Among 10 crystals that contain tellurium, the aim is to find one whose density equals 3.0 g/cm³ to within 0.1 g/cm³. Candidates are calculated one after another with MACE-MPA-0 in MACE.

The table below lists each candidate together with its mean atomic mass, which is known beforehand.

| candidate | mean atomic mass (u) |
|---|---|
| GaCd2CuTe4 (Cm) | 108.6 |
| Mg3ZnTeS3 (Amm2) | 45.3 |
| Sn3Te2Se (C2/m) | 115.1 |
| CdCoTe2 (P-4m2) | 106.6 |
| ZrTe (rock salt) | 109.4 |
| Zn2TeSe (Cm) | 84.3 |
| SnPbTeSe (P4/mmm) | 133.1 |
| Ge3PbTe4 (Pm-3m) | 116.9 |
| GaIn2Te3 (C2/m) | 113.7 |
| SnPbTe2 (P4/mmm) | 145.3 |

The choice of candidates is guided by earlier results for crystals that contain tellurium, in which a higher mean atomic mass mostly coincides with a higher density.

First, GaCd2CuTe4 is calculated, giving a density of 5.5 g/cm³. Because the result is too high, Mg3ZnTeS3 is calculated next. Its mean atomic mass of 45.3 u is lower, and it yields 3.0 g/cm³. With this result the search for a crystal matching 3.0 g/cm³ is complete.